Calculations with PET-MAD-S 1.6 in UPET are used to locate the biaxial strain in the (0001) plane at which the volume per atom of AlBN2 (P3m1) equals 7.522 Å³ to within 0.030 Å³. Runs are available only at -4.5, -3, -1.5 and 0 %.

At 0 %, the starting point, the result is 8.155 Å³.

Because stretching a crystal usually gives it more volume, a value that is too high calls for a move toward -3 %. That run gives 7.732 Å³.

A straight line through the last two runs reaches the target at about -4.5 %. The nearest available setting, -4.5 %, gives 7.523 Å³.

The value falls inside the tolerance, and the search ends here.